The task is to find, among 9 crystals of space group Immm, a crystal whose shear modulus is 54.87 GPa, with a tolerance of 4.00 GPa. Each candidate is calculated in turn using PET-OMat-S in UPET. Previous calculations provide the formation energy of each candidate, and the table below gathers them together.

```
candidate    formation energy (eV/atom)
Ni4RuSi10                         −0.37
Zr4CrN5                           −1.50
InCuAu2Sn2                        −0.10
TiVSi2                            −0.42
Ca2Hf2SnCl5                       −1.45
HfV2C3                            −0.54
CoPd2Si6                          −0.30
Co2IrSi6                          −0.45
Hf4TiB5                           −0.39
```

Earlier results for crystals of space group Immm show that those with a higher formation energy mostly have a lower shear modulus. This guides the choice of the next candidate.

The search begins with HfV2C3, for which the calculation gives 154.02 GPa.

Since the value exceeds the target, the next candidate should have a higher formation energy. This is InCuAu2Sn2, at −0.10 eV/atom, which yields 11.25 GPa.

The last two results, taken on a straight line, point to a formation energy of about −0.23 eV/atom. We therefore take CoPd2Si6, whose formation energy of −0.30 eV/atom is nearest, and obtain 18.33 GPa.

The result is below the target. We therefore move to a lower formation energy and take Co2IrSi6 (−0.45 eV/atom), which gives 54.56 GPa.

This crystal meets the requirement, and the search is complete.